Matching a wanted band gap among crystals that contain gallium

Among 13 crystals that contain gallium, one is sought whose band gap is 1.445 eV, within 0.100 eV. Each candidate is calculated in turn, using optB88-vdW in CP2K 2026.2. The geometry of each crystal was relaxed beforehand, using PBE.

The following table gives the mean atomic mass of every candidate. This property is known in advance.

| candidate | mean atomic mass (u) |
|---|---|
| CeGa2PbO6 (R32) | 58.3 |
| LiGa2Ru (Heusler) | 61.9 |
| Ga2SbP (R-3m) | 73.0 |
| GaAlN2 (P-4m2) | 31.2 |
| Al3Ga3As5N (Pmm2) | 56.6 |
| Sc2AlGaN4 (Pmm2) | 30.3 |
| Y2AlGaN4 (Pmm2) | 41.3 |
| Ga5SbAs2P2 (R3m) | 68.2 |
| Al4GaBN6 (P3m1) | 22.7 |
| AlGa4As5 (R3m) | 68.0 |
| ScGaInN3 (C2/c) | 45.3 |
| Al2GaB2N5 (R3m) | 21.5 |
| AlGa4Sb5 (Imm2) | 91.5 |

Among crystals that contain gallium, the mean atomic mass and the band gap mostly move in opposite directions. So a higher mean atomic mass points to a smaller band gap. This guides the next choice.

First, AlGa4Sb5 is calculated. The result is 0.000 eV. The result is too low. The next candidate is AlGa4As5, with a lower mean atomic mass of 68.0 u. It gives 0.262 eV. The value is too low. So the search moves to a lower mean atomic mass. The next candidate is ScGaInN3 (45.3 u), which gives 1.470 eV. So this crystal meets the target of 1.445 eV. The search stops.